The question here is what biaxial strain in the (0001) plane brings the density of ScInN2 (R3m) to 5.27 g/cm³, to within 0.01 g/cm³. Calculations with MACE-MPA-0+D3(BJ) in MACE 0.3.16 answer it. The runs are limited to the following settings: -1.6, -0.8, 0, +0.8 and +1.6 %.

Starting point -0.8 %, result 5.23 g/cm³. The value so far is too low. Since stretching a crystal usually lowers its density, the next run goes to -1.6 %, which gives 5.28 g/cm³. This one is inside the tolerance, and the search ends with two runs. An interpolation between runs puts exactly 5.27 g/cm³ at about -1.440 %.